At which biaxial strain in the (001) plane does the band gap of ZnHgI4 (P-4m2) reach 1.47 eV, within 0.01 eV? We answer this with calculations using PBE+D3(BJ) in CP2K. One practical point before we go on: calculations can be done only at -2.4, -1.2, 0, +1.2 and +2.4 %.

We start at 0 % and get 1.50 eV. This value is above the target. With only one run, we cannot yet tell which direction helps, so we try -2.4 % next and get 1.53 eV. A straight line through the last two runs reaches the target at about +2.4 %. The nearest setting available is +2.4 %, and it gives 1.43 eV. Since the results at 0 % and +2.4 % are on either side of the target, we pick +1.2 %, between the two. This gives 1.47 eV. Good, that lies within the tolerance of the target value. The search ends here.